The question addressed here is which of 8 crystals of three elements reaches a minimum direct gap of 0.885 eV, with a tolerance of 0.100 eV. It is answered by calculating the minimum direct gap with vdW-DF-cx in SIESTA 5.4.2, candidate by candidate. The structural parameters on which these values rest were obtained in an earlier relaxation with PBEsol. The mean atomic mass of each candidate is already known and is listed below.

\begin{tabular}{lr}
\hline
candidate & mean atomic mass (u) \\
\hline
MgZn3O4 (Cm) & 35.6 \\
Si3Pb3N8 (R3) & 58.4 \\
Si3GeSn (Cm) & 55.1 \\
BeSnO2 (I-42d) & 39.9 \\
Ru8Si7Ge (R3) & 67.4 \\
Y2SO2 (P-3m1) & 48.4 \\
Pb3Te2Se (P3m1) & 159.3 \\
MgZnO2 (P4mm) & 30.4 \\
\hline
\end{tabular}

Previous results for crystals of three elements suggest that the minimum direct gap is mostly smaller when the mean atomic mass is higher, and the candidates are chosen accordingly. MgZnO2 is taken as the starting candidate, and its minimum direct gap is found to be 3.005 eV. That is too high, so the next candidate has a higher mean atomic mass: Ru8Si7Ge, at 67.4 u. It gives 0.309 eV. Linear estimation from the two latest results points to a mean atomic mass near 59.5 u. The remaining candidate closest to this is Si3Pb3N8 (58.4 u), for which the result is 0.444 eV. This lies below the target. With its lower mean atomic mass of 39.9 u, BeSnO2 is calculated next and gives 0.831 eV. The deviation from the target is within the tolerance, which identifies this crystal as the one sought.